This entry finds the share of Se replaced by Te at which the band gap of Zn2Cd2SeS3 (P3m1) reaches 0.6 eV, within 0.1 eV. Calculations with PBEsol in VASP 6.6.1 supply each value. Only the settings 0, 33.3, 66.7 and 100 % are available for this search.

The search begins at 33.3 %, which yields 0.9 eV.

The result lies above the target. A second run at 66.7 % shows the direction and gives 0.6 eV. With this result inside the tolerance, the search concludes after two runs.